Target volume per atom for GaAlP2 (P-4m2): search over biaxial strain in the (110) plane

The aim is to find the biaxial strain in the (110) plane at which GaAlP2 (P-4m2) has a volume per atom of 20.60 Å³, to within 0.04 Å³. Calculations use PW91 in ABINIT 10.8.3. Runs are possible only at -1.2, 0, +1.2 and +2.4 %, so the answer is limited to these settings.

At 0 %, the first result is 20.87 Å³. Setting -1.2 % is tried next and gives 20.59 Å³. The choice follows from the last result being too high, since stretching a crystal usually gives it more volume. With this, the target is met and the search is complete.